Among 10 crystals that contain sulfur, one with a band gap of 0.92 eV (tolerance 0.10 eV) is wanted. Candidates are calculated singly with r2SCAN in GPAW. Previous calculations provide the formation energy of every candidate, as listed below.

```
candidate     structure  formation energy (eV/atom)
TlCu4S3          P4/mmm                       -0.31
Mg2ZnCdSe2S2       C2/m                       -1.09
Mg2Zn2SeS3         Pmm2                       -1.27
Hf5SN5O              Cm                       -2.01
Ba2Li2CS          P-6m2                       -0.51
Cd2Pb6Se5S3          Pm                       -0.66
Ba2Au2CS          P-6m2                       -0.29
CdAu2SiS4         I-42m                       -0.38
Lu2S3              R-3c                       -2.35
Zn2Cd2Te2SeS       Pmm2                       -0.66
```

In earlier results for crystals that contain sulfur, the band gap is mostly smaller where the formation energy is higher. The search relies on this within these crystals.

The search begins with Ba2Au2CS, whose band gap is 0.00 eV. Below the target, so the search turns to a lower formation energy. Cd2Pb6Se5S3, at -0.66 eV/atom, yields 0.85 eV. It is the crystal that was looked for, found after two runs.